### Pressure as a means to set the lattice parameter b of SrCuO2 (Cmcm)

The aim here is to find the pressure that gives SrCuO2 (Cmcm) a lattice parameter b of 15.8862 Å, within 0.0200 Å. All runs use PET-MAD-S 1.6, in UPET. Values can be obtained at 0, 5, 10, 15 and 20 GPa, but not in between.

The first setting is 0 GPa. It gives 16.1648 Å. So far the value is too high. It is known that pressure usually shortens the lattice parameters. The search therefore moves to 10 GPa, which gives 15.9636 Å. A straight line through the last two runs reaches the target at about 13.8 GPa. The nearest setting available is 15 GPa. It gives 15.8777 Å. This lies close enough to the target of 15.8862 Å. The search stops after three runs.